**Matching of a target band gap within a set of crystals that contain magnesium**

A band gap of 0.9 eV, within 0.2 eV, is sought among 10 crystals that contain magnesium. For this purpose, the candidates are calculated individually with GPAW at the RPBE level. All calculations were performed on structures previously relaxed with r2SCAN. The candidates are listed below together with their mean atomic masses, which are known in advance.

```
candidate      structure  mean atomic mass (u)
MgCd2TeO6          Fm-3m                 47.27
Sr4MgCdSi4O14        P-4                 34.31
MgGe2TeO6          Fm-3m                 39.32
MgHgSe2           P6_3mc                 95.71
Sr2MgTeO6          Fm-3m                 42.31
MgZnHgTe3             Cm                112.18
Mg4HgTe5             I-4                 93.58
Sr2MgSi2O7       P-42_1m                 30.64
MgPbSe2           P6_3mc                 97.36
Ba2MgTeO6          Fm-3m                 52.26
```

For crystals that contain magnesium, a higher mean atomic mass has been found in earlier results to go mostly with a smaller band gap, and the selection was guided accordingly.

A first calculation is performed for MgPbSe2 and yields a band gap of 1.4 eV. As the value exceeds the target, a candidate with a higher mean atomic mass is chosen, namely MgZnHgTe3 (112.18 u), which yields 1.0 eV. This crystal is thus the one sought, and no further candidates were calculated. In total, two runs were made.